Candidates are taken from 9 crystals of space group I-4 and calculated one by one with the unnamed code at the r2SCAN level, until one has a static permittivity within 0.10 of 8.49.

The table lists the band gap of every candidate, taken from earlier calculations.

| candidate | band gap (eV) |
|---|---|
| AlAgSiTe4 | 1.5 |
| Ga2CdSe4 | 2.0 |
| Li2CuPS4 | 2.4 |
| CaMgSi2P4 | 1.6 |
| AlAgSiSe4 | 2.3 |
| AlPO4 | 6.5 |
| AlAgSiS4 | 3.4 |
| Si4GeC5 | 1.8 |
| GeSnS4 | 2.6 |

Earlier results for crystals of space group I-4 show that those with a larger band gap mostly have a lower static permittivity. This guides the choice of candidates.

AlAgSiS4 is calculated first. Result: 7.36.

Too low. Next candidate with a smaller band gap: Li2CuPS4 (2.4 eV), result 7.61.

The value is too low. Ga2CdSe4, whose band gap is smaller at 2.0 eV, is calculated next and gives 9.84.

A straight line through the last two results puts the target at a band gap of about 2.2 eV. Of the candidates left, AlAgSiSe4 comes nearest, at 2.3 eV, and it gives 8.52.

This crystal is the one that was looked for.